For AgNbO3 (cubic perovskite), the aim was to find the pressure at which the density came to 6.64 g/cm³, to within 0.01 g/cm³. This was done by calculations with PBEsol, using the unnamed plane-wave code. No settings other than -2, -1, 0, 0.3, 0.7, 1.5, 3, 5, 7.5 and 10 GPa could be used for the runs.

A first run was made at 0 GPa. It gave 6.70 g/cm³. The value obtained so far was too high. Since pressure raises the density, the next run used -1 GPa, which gave 6.67 g/cm³. A straight line through the two most recent runs met the target at roughly -2.00 GPa. Since -2 GPa was the nearest available setting, it was taken next. It gave 6.64 g/cm³. This met the target: at -2 GPa, the value was 6.64 g/cm³, after three runs in all.